We ask which of 13 crystals of space group R3m that contain oxygen has a volume per atom of 9.0 Å³, within 0.3 Å³. We compute the volume per atom for one candidate at a time with SevenNet-l3i5+D3(BJ) in SevenNet 0.13.0.

We list the candidates together with their known mean atomic masses.

| candidate | mean atomic mass (u) |
|---|---|
| SrZrO3 | 45.37 |
| BaTiO3 | 46.64 |
| ScInCdO4 | 48.03 |
| CeZrS2O2 | 54.58 |
| ScInO3 | 41.55 |
| SrTiO3 | 36.70 |
| Al2O3 | 20.39 |
| ZnCdO2 | 52.45 |
| ScZn3GaO6 | 36.98 |
| BaSr2Nb2O8 | 48.18 |
| ScBiO3 | 60.39 |
| Cs2CdSeSO6 | 53.20 |
| BaMgTi2O6 | 35.34 |

In earlier results for crystals of space group R3m that contain oxygen, a higher mean atomic mass usually accompanies a larger volume per atom. Candidates are chosen with this in mind.

1. We start with CeZrS2O2, which gives 19.2 Å³.
2. The result is too high. We therefore pick a crystal with a lower mean atomic mass: Al2O3, at 20.39 u. It gives 9.1 Å³.

This lies within the tolerance, so this crystal is the one looked for.